### Search over the share of Ge replaced by Si for a desired lattice parameter b of Ge2CSO (Cc)

This search looks for the share of Ge replaced by Si that brings the lattice parameter b of Ge2CSO (Cc) to 6.3413 Å, with a tolerance of 0.0100 Å, using PBE calculations run in VASP 6.6.1. The available settings for this search are 0, 50, 75 and 100 %, so the answer has to be taken from these alone.

A first calculation at 75 % gives a value of 6.3118 Å. That result is too low. To see which direction raises it, a second run is made at 0 %, giving 6.4983 Å.

The target lies between the results at 0 % and 75 %, so the next run is at 50 %, between them. It gives 6.3801 Å. The search ends without a setting inside the tolerance. The target of 6.3413 Å falls between the results for 50 % and 75 %, which are adjacent among the available settings, yet both miss it. 75 % comes closest, with 6.3118 Å. Interpolating linearly between the two gives an estimate of about 64 %.

For reference, every run from the preceding steps is collected here in chronological order.

```json
[
  {"share replaced (%)": 75, "b (Å)": 6.3118},
  {"share replaced (%)": 0, "b (Å)": 6.4983},
  {"share replaced (%)": 50, "b (Å)": 6.3801}
]
```